One at a time, 17 crystals of four elements are calculated with PW91 in SIESTA 5.4.2 until one shows a formation energy of −0.651 eV/atom, within 0.100 eV/atom.

The table below summarises the mean nearest-neighbour distance of the candidates, known from earlier calculations.

| candidate | structure | mean nearest-neighbour distance (Å) |
|---|---|---|
| BaSrZr2O6 | Fm-3m | 2.273 |
| TiIrW2O8 | Cmm2 | 1.956 |
| LuSc2BiO6 | R32 | 2.128 |
| AlRuSb2O6 | C2/m | 1.978 |
| LiCr4AsO8 | I-4m2 | 2.002 |
| Mg2HgSeS2 | Imm2 | 2.527 |
| Sr6AlInN6 | P-6 | 2.260 |
| MgPb2TeSe2 | Imm2 | 2.941 |
| ZrHfPtP | P2_1/m | 2.623 |
| Li2MnCoO4 | I-4m2 | 1.957 |
| ScZnTlO4 | R3m | 2.074 |
| AlGaBiSb | P3m1 | 2.733 |
| Al7As2P3N2 | Imm2 | 2.239 |
| CdHgTeS | P3m1 | 2.652 |
| Ba2SnPbO6 | P4/mmm | 2.295 |
| Co3NiSi3Ge | Pm | 2.303 |
| ScAlBi2O6 | R3 | 2.054 |

The choice is guided by earlier results for crystals of four elements: in these, a larger mean nearest-neighbour distance mostly comes with a higher formation energy. The first candidate is BaSrZr2O6, and its formation energy comes out as −3.523 eV/atom. The value falls short, so the choice falls on a larger mean nearest-neighbour distance: MgPb2TeSe2 (2.941 Å) yields −0.731 eV/atom. The crystal thus meets the target within the tolerance, and the search ended.